**Locating the share of K replaced by Rb at which K2SeBr6 (I4/mmm) attains a given band gap**

Using PBEsol+D3(BJ) in SIESTA 5.4.2, we determined the share of K replaced by Rb required for the band gap of K2SeBr6 (I4/mmm) to equal 1.61 eV within 0.01 eV. The structures were not relaxed in this step but had already been optimised with PBE. Runs are available at 0, 25, 50, 75 and 100 % and at no other settings.

We began at 25 %, which yielded 1.51 eV.

With the value too low and only one run available, the direction was uncertain, so a second calculation was carried out at 0 %. It gave 1.49 eV.

Since the change was in the wrong direction, the next run was placed on the other side, at 50 %, which yielded 1.55 eV.

From a linear estimate through the last two runs, the target should be reached at roughly 100 %. At 100 %, the closest accessible setting, the value was 1.60 eV.

The result is within the tolerance, and no further runs were needed. In total the search took four runs.